We search 9 crystals of space group R3m for an elastic constant C44 of 35.45 GPa within 2.00 GPa, running PET-MAD-S 1.6 in UPET for one candidate after another. Known values of volume per atom from earlier calculations are collected here for all candidates.

| candidate | volume per atom (Å³) |
|---|---|
| ZrNb3WC5 | 11.41 |
| Zn5Te2S3 | 23.00 |
| Sn4Te3SeS4 | 28.19 |
| HfZnP2 | 22.54 |
| TaRe3Te4S4 | 22.03 |
| InCuSeS | 22.65 |
| NbWC | 13.18 |
| Y2ClF | 23.78 |
| SnPbBiAs | 37.15 |

In earlier results for crystals of space group R3m, the elastic constant C44 is mostly lower where the volume per atom is larger. The search relies on this within these crystals.

1. First, HfZnP2 is calculated, giving an elastic constant C44 of 9.16 GPa.
2. Since the value is too low, we choose TaRe3Te4S4, whose volume per atom is smaller at 22.03 Å³. The result is 23.10 GPa.
3. Too low. The next candidate, NbWC, has a smaller volume per atom of 13.18 Å³ and gives 50.30 GPa.

Status: no hit. The results collected so far and the search rule narrow the volume per atom of the wanted crystal to between 13.18 Å³ and 22.03 Å³. None of the candidates not yet run lies inside this window. The closest value was 23.10 GPa, for TaRe3Te4S4.